The question was which pressure brings the lattice parameter b of Te2Se7 (P1) to 6.65 Å, give or take 0.01 Å. I answered it with PET-OMAD-S runs in UPET 0.3.1. We can only run it at 0, 0.5, 1 and 2 GPa.

The starting point was 0 GPa, which gave 6.68 Å. We are too high at this point. It is known that pressure usually shortens the lattice parameters. That points to 1 GPa, which gives 6.63 Å. A straight line through the two latest results hits the target near 0.60 GPa. The nearest setting is 0.5 GPa, and there the result was 6.65 Å. This lies within the tolerance of the target. The search took three runs.